Selecting from crystals that contain cadmium a crystal of given maximum zone-centre phonon frequency without LO shift

Which of 11 crystals that contain cadmium has a maximum zone-centre phonon frequency without LO shift of 247 cm⁻¹, within 10 cm⁻¹? Calculations with PET-OMat-S in UPET answer this, one candidate at a time. The mean nearest-neighbour distance of each candidate is already known from earlier calculations and is listed in the following table.

```
candidate,structure,mean nearest-neighbour distance (Å)
PrCdAu,P6_3/mmc,3.011
MgZn2Cd2S5,R3m,2.424
V2CdC2,P4mm,2.039
MgZnCd2Se4,Cm,2.566
Cd2BiBr,P-6m2,3.103
Mg3Zn2Cd3S8,C2/m,2.613
BeCd2Se2S,Imm2,2.352
Cd5Te4Se,R3m,2.811
CdCoF4,Cmmm,2.092
Cd5HgTeSe5,P3m1,2.706
Cd3HgTe2Se2,P3m1,2.752
```

Earlier results for crystals that contain cadmium show that those with a larger mean nearest-neighbour distance mostly have a lower maximum zone-centre phonon frequency without LO shift. This guides the choice among the candidates. A first calculation, for PrCdAu, gives 140 cm⁻¹. To raise the result, a crystal with a smaller mean nearest-neighbour distance is chosen, namely Cd5Te4Se at 2.811 Å, and it yields 172 cm⁻¹. Joining the last two results by a straight line suggests a mean nearest-neighbour distance of about 2.342 Å for the target. Among the crystals not yet calculated, BeCd2Se2S, with 2.352 Å, lies nearest, and its result is 464 cm⁻¹. Taking the last two results as lying on a straight line, one expects the target near a mean nearest-neighbour distance of 2.693 Å. We therefore calculate Cd5HgTeSe5, whose mean nearest-neighbour distance of 2.706 Å is the closest left, and obtain 180 cm⁻¹. The last two results, read as a straight line, place the target at a mean nearest-neighbour distance of about 2.622 Å. This points to Mg3Zn2Cd3S8, the nearest of the remaining candidates at 2.613 Å, which gives 315 cm⁻¹. The search ends after five runs without a crystal that meets the requirement. Both the values obtained and the guiding rule indicate that a mean nearest-neighbour distance between 2.613 Å and 2.706 Å would be needed, yet no untried candidate has a mean nearest-neighbour distance in that range. Of the crystals examined, Cd5HgTeSe5 came nearest, with 180 cm⁻¹.